Density of MgAu (CsCl type) as a function of pressure

Calculations with PBEsol in VASP are used to find the pressure at which MgAu (CsCl type) has a density of 11.048 g/cm³, within 0.060 g/cm³. Runs are possible only at the following settings: 0, 4, 8 and 12 GPa.

The initial calculation is performed at 0 GPa and yields 10.639 g/cm³. The value obtained so far is too low. Since pressure raises the density, 8 GPa was run next, and 11.430 g/cm³ was obtained.

A straight line through the last two runs reaches the target at about 4.1 GPa. The nearest available setting, 4 GPa, gives 11.059 g/cm³. This is within the tolerance, and the search ends after three runs.

The runs described above are collected in the following table in chronological order.

\begin{tabular}{lr}
\hline
pressure (GPa) & density (g/cm³) \\
\hline
0 & 10.639 \\
8 & 11.430 \\
4 & 11.059 \\
\hline
\end{tabular}